For BN (P6_3/mmc), we search for the biaxial strain in the (0001) plane that brings the volume per atom to 8.229 Å³, accepting any result within 0.030 Å³. All runs use LDA in CP2K. Runs are available at -3, -2, -1 and 0 % and at no other settings.

We begin at -2 % and obtain 8.406 Å³. The value obtained so far is too high. Since stretching a crystal usually gives it more volume, the next run uses -3 %, which gives 8.219 Å³. The result is close enough to the target of 8.229 Å³, and no further runs are needed. An interpolation between the runs suggests that the value would be exactly 8.229 Å³ at about -2.95 %.